Which of 11 crystals with the Heusler structure has a minimum optical phonon frequency of 191.7 cm⁻¹ within 6.0 cm⁻¹? Minimum optical phonon frequency is calculated one candidate at a time with PBE in GPAW.

The volume per atom of the candidates, from earlier calculations:

| candidate | volume per atom (Å³) |
|---|---|
| AlFe2W | 12.604 |
| MnFe2Ge | 11.591 |
| VAlFe2 | 11.689 |
| Ru2SiGe | 13.352 |
| CuRh2Sn | 15.097 |
| CaInAu2 | 22.010 |
| CuAg2Sn | 18.084 |
| Cu2AgSn | 16.259 |
| MgFeCo2 | 12.325 |
| Li2MgHg | 18.174 |
| LiGa2Ir | 14.199 |

Among crystals with the Heusler structure, those with a larger volume per atom have mostly had a lower minimum optical phonon frequency in earlier results, which guides the search.

Candidate 1 is Cu2AgSn, with a minimum optical phonon frequency of 108.0 cm⁻¹. Below the target, so a smaller volume per atom is tried next. MnFe2Ge, at 11.591 Å³, gives 226.3 cm⁻¹. By a straight line through the last two results, the target lies near a volume per atom of 12.956 Å³. AlFe2W, at 12.604 Å³, comes nearest and gives 181.7 cm⁻¹. The last two results, joined linearly, point to a volume per atom of about 12.377 Å³. Of those left, MgFeCo2 is closest (12.325 Å³). Result 190.7 cm⁻¹. Close enough to 191.7 cm⁻¹, so this is the crystal sought.